The question is at which share of Pt replaced by Au the longitudinal speed of sound of Pt (fcc) reaches 3.87 km/s, within 0.03 km/s. Calculations with SevenNet-l3i5 in SevenNet answer it. Each run must use one of the settings 0, 12.5, 50, 75 and 100 %.

The search starts at 100 %. The value there is 2.90 km/s. The opening run used the extreme setting at one end. Its value lay below the target. The remaining candidates all lie on one side of it. Of these, 75 % comes next. It yields 3.34 km/s. A linear estimate from the last two runs puts the target near 45 %. The run is made at 50 %, the closest setting. The result is 3.56 km/s. Drawing a straight line through the last two results gives about 15 %. The closest setting available is 12.5 %. It yields 3.81 km/s. The last two runs define a straight line. It meets the target at about 3 %. At 0 %, the nearest setting, the value is 3.96 km/s. The results for 0 % and 12.5 % straddle 3.87 km/s. The two settings are neighbours, so no setting lies between them. Neither result is close enough. The closest setting is 12.5 %, with a value of 3.81 km/s. The target would be reached at about 7 % on a straight line.